Looking through crystals that contain titanium for a given density of states near the Fermi level

Here 14 crystals that contain titanium are checked one at a time for a density of states near the Fermi level of 1.104 states/eV per atom, to within 0.050 states/eV per atom, using revPBE in Quantum ESPRESSO 7.5.

For reference, the table below gives the mean nearest-neighbour distance of the candidates, taken from earlier calculations.

| candidate | structure | mean nearest-neighbour distance (Å) |
|---|---|---|
| TiTaCu2 | Pmmm | 2.73 |
| TiCu2Mo | Pmmm | 2.62 |
| TiRu | CsCl type | 2.68 |
| Hf2TiC2N | P3m1 | 2.25 |
| Ba2TiNbO6 | Fm-3m | 2.22 |
| TiC | rock salt | 2.17 |
| TiNbCu2 | Pmmm | 2.71 |
| TiAlMoC | P-3m1 | 2.29 |
| TiNbCN | P3m1 | 2.21 |
| TiRh | WC type | 2.66 |
| TiRh | CsCl type | 2.71 |
| TiAl | R-3m | 2.88 |
| TiRh | R-3m | 2.66 |
| TiSi2 | Fddd | 2.55 |

In earlier results for crystals that contain titanium, the density of states near the Fermi level was mostly higher where the mean nearest-neighbour distance was larger. This helps decide which candidate to try.

For Hf2TiC2N, the first candidate, the calculation gives 0.216 states/eV per atom.

Since the result is too low, we turn to TiNbCu2, which has a larger mean nearest-neighbour distance (2.71 Å). It gives 0.993 states/eV per atom.

Drawing a straight line through the last two results, the target should lie near a mean nearest-neighbour distance of 2.78 Å. The closest remaining candidate is TiTaCu2 (2.73 Å), which gave 1.035 states/eV per atom.

The value falls short, so we pick TiAl, with a larger mean nearest-neighbour distance of 2.88 Å. Its result is 1.139 states/eV per atom.

This crystal meets the target, and we stop.